## A target electron affinity among films with (100) faces

We have 12 films with (100) faces and want the one whose electron affinity is 3.7 eV, give or take 0.1 eV. Using PBE in the unnamed plane-wave code, we compute the electron affinity candidate by candidate. We start from known values. Earlier calculations give the following band gaps:

```
candidate       crystal structure    film  band gap (eV)
Rb2SnO2(100)           P2_12_12_1  11.8 Å            1.9
Na3BiO4(100)                I-42m   5.2 Å            1.6
Ga2InAs3(100)                Imm2  10.2 Å            0.8
AuPS4(100)                    I-4   9.8 Å            0.7
ZnCd4Te5(100)                Imm2   6.9 Å            1.5
AlGa2P3(100)                 Imm2  11.7 Å            1.2
Sr2TiSnO6(100)               I4/m   8.5 Å            2.4
HfTiO4(100)                  C2/m   5.1 Å            2.8
Sr2HfSnO6(100)               I4/m   5.8 Å            2.8
GaCuS2(100)                Pmn2_1   3.8 Å            1.1
Al4GaP5(100)                 Imm2   5.8 Å            0.5
GaAlAs2(100)               Pmn2_1   6.1 Å            0.4
```

Earlier results for films with (100) faces show that those with a larger band gap mostly have a smaller electron affinity. We use this to guide the choice.

The first candidate is Ga2InAs3(100), and its electron affinity comes out as 4.1 eV.

Too high, so we move to a larger band gap and try GaCuS2(100) (1.1 eV), which gives 4.1 eV.

Above the target, so we choose ZnCd4Te5(100), whose band gap of 1.5 eV is larger, and obtain 3.8 eV.

That matches 3.7 eV within the tolerance, so this crystal is our answer.